Selecting a crystal by its Young's modulus from among crystals of space group P4/mmm

Which of 12 crystals of space group P4/mmm has a Young's modulus of 205.26 GPa, within 3.00 GPa? The Young's modulus is calculated for one candidate at a time, with MEAM in LAMMPS.

The mean nearest-neighbour distance of each candidate is known from earlier calculations and is listed in the following table.

| candidate | mean nearest-neighbour distance (Å) |
|---|---|
| Fe3Co2Ni | 2.47 |
| MnFeCo6 | 2.50 |
| MnFeCo2 | 2.45 |
| Mn4FeCo3 | 2.45 |
| Fe7Co4Ni3 | 2.46 |
| Mn2FeCo9 | 2.50 |
| MnFe3Ni12 | 2.51 |
| MnFe2Ni3 | 2.50 |
| Al5CoNi4 | 2.48 |
| CrFe2CoNi8 | 2.51 |
| AlNi | 2.49 |
| Fe2CoNi | 2.46 |

The choice is guided by earlier results for crystals of space group P4/mmm, which show that those with a larger mean nearest-neighbour distance mostly have a higher Young's modulus.

We begin with AlNi, which gives 188.41 GPa.

The value is below the target, which points to a larger mean nearest-neighbour distance. Accordingly, MnFeCo6 (mean nearest-neighbour distance 2.50 Å) is calculated and gives 205.87 GPa.

This agrees with the target of 205.26 GPa within the tolerance, which identifies the crystal sought after two runs.